# Biaxial strain in the (010) plane as a control on the volume per atom of Ni4CuAg7Sn4 (Pm)

This search targets a volume per atom of 16.892 Å³, within 0.030 Å³, for Ni4CuAg7Sn4 (Pm). The variable is the biaxial strain in the (010) plane, and PBE calculations in VASP supply each value. Runs are available at -2, -1, 0, +1 and +2 % and at no other settings.

The search starts at +2 %, where the result is 17.223 Å³. The search now has a value that is too high. Because stretching a crystal usually gives it more volume, it turns to +1 %, and this run produces 17.070 Å³. The two most recent runs define a straight line that meets the target at about -0.2 %. The run at 0 %, the nearest available setting, gives 16.908 Å³. This is within the tolerance of the target value, so the search ends.

All of these runs appear in the following table, in the order in which they were carried out.

```
strain (%)  volume per atom (Å³)
2                         17.223
1                         17.070
0                         16.908
```